### Selecting a crystal with a set c-axis phonon-limited resistivity at 300 K from crystals of space group P3m1

The search covers 12 crystals of space group P3m1 and looks for a c-axis phonon-limited resistivity at 300 K of 16 μΩ cm within 1 μΩ cm. Each candidate is calculated in turn with PBEsol in the unnamed plane-wave code. The table lists the Drude plasma energy for each candidate, taken from earlier calculations.

```json
[
  {"candidate": "TiTaMo", "Drude plasma energy (eV)": 5.04},
  {"candidate": "Ti2AlAg", "Drude plasma energy (eV)": 2.62},
  {"candidate": "NbAlC2", "Drude plasma energy (eV)": 2.60},
  {"candidate": "TaNb2MoC2", "Drude plasma energy (eV)": 3.96},
  {"candidate": "Al3NiPt", "Drude plasma energy (eV)": 5.34},
  {"candidate": "AgAu", "Drude plasma energy (eV)": 8.44},
  {"candidate": "NiAuSnSb", "Drude plasma energy (eV)": 5.99},
  {"candidate": "Ta3VC2", "Drude plasma energy (eV)": 2.65},
  {"candidate": "HfNbCN", "Drude plasma energy (eV)": 3.38},
  {"candidate": "TaWMoP3", "Drude plasma energy (eV)": 4.57},
  {"candidate": "HfNbSi", "Drude plasma energy (eV)": 4.43},
  {"candidate": "Ta2Nb2CN", "Drude plasma energy (eV)": 4.98}
]
```

Earlier results for crystals of space group P3m1 indicate that those with a higher Drude plasma energy mostly have a lower c-axis phonon-limited resistivity at 300 K, and the search uses this.

The first candidate is HfNbSi, with a c-axis phonon-limited resistivity at 300 K of 45 μΩ cm. To lower the result, Ta2Nb2CN is tried, with a higher Drude plasma energy of 4.98 eV. It gives 17 μΩ cm. This crystal is the one sought, and the search ends.